**Finding the biaxial strain in the (001) plane that gives VWC2 (Pmm2) the wanted volume per atom**

The question here is at which biaxial strain in the (001) plane the volume per atom of VWC2 (Pmm2) reaches 9.999 Å³, within 0.020 Å³. Calculations with optB88-vdW in VASP are used to answer it. The available settings are limited to 0, +1, +2 and +3 %, and no runs are possible between or beyond them.

A first run at +1 % gives 10.123 Å³. With the result too high, the choice of the next setting follows from the fact that stretching a crystal usually gives it more volume. Running 0 % gives 9.991 Å³.

The value falls within the tolerance of the target, which completes the search in two runs. If one interpolates between the runs, the 9.999 Å³ mark would be hit at roughly +0.06 %.